## On the biaxial strain in the (001) plane required for a prescribed volume per atom of AlAgSeS (I2_12_12_1)

The aim is to identify the biaxial strain in the (001) plane for which AlAgSeS (I2_12_12_1) exhibits a volume per atom of 23.20 Å³ within 0.02 Å³. The calculations employ PBE as implemented in VASP. Calculations could be carried out only at -3, -2, -1 and 0 %.

At 0 %, the first result is 23.35 Å³. The current value is too high. As stretching a crystal usually gives it more volume, the appropriate next setting is −2 %, for which the calculation returned 23.04 Å³.

A linear estimate based on the last two runs places the target near −1.0 %. The closest available setting is −1 %, which yields 23.20 Å³. With this result inside the tolerance, the search is complete after three runs in total.